Matching a target maximum zone-centre phonon frequency without LO shift within a set of crystals of space group P6_3/mmc

Which of 11 crystals of space group P6_3/mmc has a maximum zone-centre phonon frequency without LO shift of 281.55 cm⁻¹, to within 20.00 cm⁻¹? To answer this, the maximum zone-centre phonon frequency without LO shift is calculated candidate by candidate with PBEsol, using the unnamed plane-wave code. Earlier calculations provide the bulk modulus for every candidate, and these values are collected in the table below.

| candidate | bulk modulus (GPa) |
|---|---|
| PaPt3 | 231 |
| MnPtGe | 152 |
| TaB2 | 297 |
| Ge | 66 |
| TiAlMo2C2 | 234 |
| GaInO3 | 186 |
| GaInSe3 | 63 |
| ScCr2 | 161 |
| Ni3Pd | 217 |
| MgWN2 | 273 |
| GaInS3 | 80 |

In earlier results for crystals of space group P6_3/mmc, those with a higher bulk modulus have mostly shown a higher maximum zone-centre phonon frequency without LO shift too, and the selection of candidates relies on this.

The search starts with GaInSe3, whose maximum zone-centre phonon frequency without LO shift is calculated to be 260.10 cm⁻¹. Since the result lies below the target, we turn to a crystal with a higher bulk modulus, namely Ge at 66 GPa. It gives 289.74 cm⁻¹. This crystal thus meets the target within the tolerance, which concludes the search after two runs.